Out of 16 crystals that contain germanium, which has a band gap of 4.05 eV, within 0.20 eV? I computed candidates one after another with r2SCAN+D3(BJ)-ATM in the unnamed code. Here are the candidates with their formation energy, taken from earlier calculations:

<table>
<tr><th>candidate</th><th>structure</th><th>formation energy (eV/atom)</th></tr>
<tr><td>Zr4GeO10</td><td>Immm</td><td>−3.1559</td></tr>
<tr><td>Zn2SiGeP4</td><td>I-4</td><td>−0.3432</td></tr>
<tr><td>ZrGeO4</td><td>P2/c</td><td>−2.6579</td></tr>
<tr><td>TiGe2</td><td>Fddd</td><td>−0.4320</td></tr>
<tr><td>SiGeSn2O8</td><td>I-4m2</td><td>−2.0312</td></tr>
<tr><td>SiGeO4</td><td>P2_1/c</td><td>−2.3751</td></tr>
<tr><td>ZrTiSi3Ge</td><td>C222</td><td>−0.5035</td></tr>
<tr><td>SrGe2</td><td>P6/mmm</td><td>−0.4996</td></tr>
<tr><td>ZrTi2NbSi6Ge2</td><td>C222</td><td>−0.5103</td></tr>
<tr><td>TiNbSi3Ge</td><td>C222</td><td>−0.5114</td></tr>
<tr><td>VGe2</td><td>P6_222</td><td>−0.1604</td></tr>
<tr><td>MgGeN2</td><td>I-42d</td><td>−0.7451</td></tr>
<tr><td>Zr2SiGeO8</td><td>I-4m2</td><td>−3.1269</td></tr>
<tr><td>HfTiSi3Ge</td><td>C2</td><td>−0.4824</td></tr>
<tr><td>Hf2SiGeO8</td><td>I-4m2</td><td>−3.1529</td></tr>
<tr><td>ZrSi2GeO8</td><td>Pm</td><td>−2.7128</td></tr>
</table>

Earlier results for crystals that contain germanium show that a higher formation energy mostly goes with a smaller band gap, which guides the choice here.

The first candidate is Zr2SiGeO8, with a band gap of 5.26 eV.

Since the value is too high, the next candidate is SiGeO4, whose formation energy is higher (−2.3751 eV/atom). Result: 4.05 eV.

It matches 4.05 eV, which ends the search after two runs.